Finding the thickness of a film with (11-20) faces at which NiGe (R-3m) reaches a target surface energy

The aim is to find the thickness of a film with (11-20) faces at which the surface energy of NiGe (R-3m) equals 0.972 J/m² to within 0.005 J/m². I use PBEsol calculations carried out with Quantum ESPRESSO 7.5. I could only run calculations at 5.6, 7, 8.4 and 9.8 Å, so the answer is restricted to these settings.

The initial run at 7 Å gives a value of 1.026 J/m². This is too high, and a single run does not show which direction to take, so I run a second calculation at 8.4 Å. It gives 0.975 J/m². The result agrees with 0.972 J/m² within the tolerance, which concluded the search. In total I made two runs.